The question is at which biaxial strain in its plane the ionisation energy of WS2 (single layer) reaches 5.749 eV, within 0.005 eV. Calculations with PBEsol in VASP 6.6.1 answer it. Runs are available only at -1, -0.5, 0, +0.5 and +1 %.

The search starts at 0 %. The result is 5.705 eV. This lies below the target. A single run cannot show the trend, so the next run is at −0.5 %. The result is 5.682 eV. A straight line through the last two runs reaches the target at about +0.96 %. The nearest available setting is +1 %. It gives 5.752 eV. The target of 5.749 eV is reached within the tolerance. The search ends here after three runs.